For GaIn2P3 (I-4m2), the biaxial strain in the (110) plane is sought at which a volume per atom of 23.334 Å³ is obtained, with a tolerance of 0.030 Å³. All runs were carried out with PET-MAD-S 1.6 in UPET. Runs are possible at -3, -2, -1 and 0 % only, and no other settings were considered.

A first run at 0 % gives 23.795 Å³. It is known that stretching a crystal usually gives it more volume. With the value so far too high, -1 % was therefore calculated next, giving 23.576 Å³. The straight line through the two latest values crosses the target at roughly -2.1 %. Accordingly, -2 % is chosen as the nearest available setting, and 23.340 Å³ is obtained. The target value, 23.334 Å³, is thus reached within the tolerance, and the search was stopped.